**Which of the crystals of three elements has the wanted maximum zone-centre phonon frequency without LO shift?**

Using MACE-MPA-0 in MACE, we calculate the maximum zone-centre phonon frequency without LO shift of 11 crystals of three elements one at a time until one reaches 162.23 cm⁻¹, within 20.00 cm⁻¹.

The table lists the mean atomic mass of each candidate, which we already know.

| candidate | mean atomic mass (u) |
|---|---|
| Hg2SeS (R-3m) | 128.1 |
| NbRuN2 (I4_1/amd) | 55.5 |
| LiGa2Ag (P2/m) | 63.6 |
| Mg2Zn5O7 (R3m) | 34.8 |
| ScInO2 (P6_3/mmc) | 47.9 |
| Ti5NbN6 (P-3m1) | 34.7 |
| K2MgO2 (Immm) | 26.9 |
| Mg2Pb3As3 (P4mm) | 111.9 |
| LiCoF4 (P2_1/c) | 23.6 |
| Ag3NO4 (P-43n) | 50.2 |
| GdNiSb (half-Heusler) | 112.6 |

The choice follows a trend seen in earlier results for crystals of three elements. Those with a higher mean atomic mass mostly have a lower maximum zone-centre phonon frequency without LO shift.

First we calculate K2MgO2, which gives a maximum zone-centre phonon frequency without LO shift of 457.27 cm⁻¹. Too high. A higher mean atomic mass should help, so we try GdNiSb (112.6 u) and get 160.99 cm⁻¹. This is the crystal we are looking for, so the search stops here.